We look among 12 crystals that contain magnesium for one whose band gap is 5.34 eV, to within 0.20 eV. Each candidate is calculated separately with BLYP in Quantum ESPRESSO 7.5. Before these calculations, the structures had been relaxed with PBEsol.

For each candidate we already have the mean atomic mass:

| candidate | mean atomic mass (u) |
|---|---|
| MgBe3Te4 (P-43m) | 70 |
| MgCr4NiO8 (F-43m) | 30 |
| MgV2O6 (C2/m) | 25 |
| Mg2SiO4 (spinel) | 20 |
| MgZnCd2Te4 (Pmm2) | 103 |
| MgIn2GeN4 (I-4) | 48 |
| MgIn2S4 (spinel) | 55 |
| Mg4TeSeS2 (P3m1) | 46 |
| MgCd3Te4 (P-43m) | 109 |
| MgZn3Te4 (P-43m) | 91 |
| Mg4OF6 (P4_2/nmc) | 21 |
| MgZn5O6 (P31m) | 37 |

Among crystals that contain magnesium, a higher mean atomic mass has mostly gone with a smaller band gap in earlier results, so the search uses that.

Mg4TeSeS2 first. Its band gap is 1.57 eV.

Too low, so we go to a lower mean atomic mass: Mg2SiO4 (20 u), which gives 5.31 eV.

This crystal meets the condition, and the search ends here.